This section seeks the strain along [010] under uniaxial stress at which Al4AsP3 (Cm) attains a minimum direct gap of 2.016 eV, to within 0.020 eV, using r2SCAN as implemented in GPAW. Calculations are available only at -3.6, -2.4, -1.2 and 0 %, so the answer can be given only in terms of these settings.

A first calculation at -1.2 % gives a value of 1.987 eV. This value is below the target, and to find out which way to proceed a second run is made at -3.6 %, which gives 1.753 eV. The last step went the wrong way, so the next run is made on the other side, at 0 %, giving 2.068 eV. Since the target of 2.016 eV falls between the results at -1.2 % and 0 %, two adjacent settings, and neither is within the tolerance, the search concludes without a match. The nearer of the two is -1.2 %, which gave 1.987 eV, and a linear interpolation suggests that the target would be reached near -0.8 %.

The table below summarises these runs, each listed in its place in the sequence of the work.

\begin{tabular}{lr}
\hline
strain (\%) & minimum direct gap (eV) \\
\hline
-1.2 & 1.987 \\
-3.6 & 1.753 \\
0 & 2.068 \\
\hline
\end{tabular}